We look among 11 crystals that contain copper for one with a longitudinal speed of sound of 4.943 km/s, to within 0.100 km/s. Each candidate is calculated separately with LDA in CP2K 2026.2. The table below gives the known mean atomic mass of each candidate.

| candidate | mean atomic mass (u) |
|---|---|
| Al3Cu (P4/mmm) | 36 |
| AlCuAg (P3m1) | 66 |
| CuAgHgSnSe4 (I-4) | 101 |
| InCuSeS (Pmm2) | 72 |
| YCu2Pb (Heusler) | 106 |
| InCuSeS (Cc) | 72 |
| CuTe (rock salt) | 96 |
| In2CuBiSe2 (I-4m2) | 110 |
| CuO (rock salt) | 40 |
| Al3Cu (C2/m) | 36 |
| Cu2O (Pn-3m) | 48 |

In earlier results for crystals that contain copper, candidates with a higher mean atomic mass mostly showed a lower longitudinal speed of sound. That trend guides the selection here. Run 1: InCuSeS (Pmm2), giving 4.471 km/s. The result falls short, so we pick AlCuAg, with a lower mean atomic mass of 66 u. Its result is 4.881 km/s. That result is within the tolerance, so this crystal is the one sought.